This search covers 16 crystals of space group Imm2. The target is a band gap of 0.65 eV, within 0.10 eV. PBEsol calculations in the unnamed plane-wave code are run for one candidate at a time.

The following table gives the mean atomic mass of all candidates. These values were available before the search.

```
candidate  mean atomic mass (u)
GdN                          86
GaSb                         96
KCaInWO6                     47
NbAs                         84
PbTe                        167
Au                          197
TiSe                         63
BP                           21
Os2Ge                       151
Ir                          192
BaS                          85
SnO2                         50
AlAs                         51
HgSb                        161
TaTe                        154
NaH                          12
```

For crystals of space group Imm2, earlier results link the mean atomic mass and the band gap. Where the mean atomic mass is higher, the band gap is mostly smaller. This guides the selection.

Candidate one is Au. Its calculated band gap is 0.00 eV.

This is too low. A crystal with a lower mean atomic mass is next: HgSb, with 161 u. It gives 0.00 eV.

The value is below the target. The next candidate needs a lower mean atomic mass. Os2Ge has 151 u and gives 0.00 eV.

Too low, so we move to a lower mean atomic mass. The candidate is GaSb, at 96 u. The calculation yields 0.02 eV.

The target is higher than this result. A candidate with a lower mean atomic mass is therefore chosen. TiSe, at 63 u, gives 0.00 eV.

TiSe does not follow the rule of thumb. Its result lies further from the target, so other factors besides mean atomic mass matter. We are below the target. So we look for a lower mean atomic mass. BP, at 21 u, gives 0.70 eV.

This is the crystal that was looked for. No further candidates need to be checked.